## Finding a crystal with a chosen transverse speed of sound among crystals that contain tantalum

Our question: which of 11 crystals that contain tantalum has a transverse speed of sound of 4.219 km/s, within 0.070 km/s? We calculate the transverse speed of sound for one candidate at a time, with SevenNet-l3i5 in SevenNet 0.13.0. Each candidate's mean nearest-neighbour distance is known from earlier calculations. The table lists them.

```
candidate    structure  mean nearest-neighbour distance (Å)
TaIr2MoSi2      Pmc2_1                               2.4676
TaNbN2            P321                               2.0959
TaMoC2           P-3m1                               2.2418
TaNbN2           P-3m1                               2.2450
LaTaSe2O2         R-3m                               2.5066
Ti3TaCo8           R3m                               2.4819
TaAlFe2        Heusler                               2.5574
TaNb2Ru2W         P4mm                               2.7458
ZrTa2Si9C12       P31m                               1.9298
Sr2ScTaO6         Amm2                               2.1275
HfTa2C3         I4/mmm                               2.2381
```

Here a rule from crystals that contain tantalum helps. As the mean nearest-neighbour distance goes up, the transverse speed of sound mostly goes down in these crystals. We choose accordingly.

1. Our first calculation is for TaMoC2. It gives 3.339 km/s.
2. To bring the value up, the next candidate has a smaller mean nearest-neighbour distance: ZrTa2Si9C12 (1.9298 Å). The result is 4.194 km/s.

This crystal is the one we were looking for.